Na3ClO (Pm-3m) and its mean nearest-neighbour distance: a scan of biaxial strain in the (001) plane

Runs with LDA in the unnamed code are used to determine the biaxial strain in the (001) plane at which Na3ClO (Pm-3m) has a mean nearest-neighbour distance of 2.386 Å, within 0.003 Å. Runs can be carried out at -2, -1, 0, +1 and +2 %, and nowhere in between.

Starting at -2 %, the result is 2.336 Å. At this stage the result is too low. It is known that stretching a crystal usually moves its atoms apart, so the search moved to -1 %, which gave 2.353 Å. A linear estimate from the last two runs puts the target at roughly +0.9 %. The closest setting available is +1 %, and it gives 2.379 Å. A straight line through the last two runs reaches the target at about +1.5 %. The nearest available setting is +2 %, which gives 2.387 Å. As this is within the tolerance around the target, the search ends.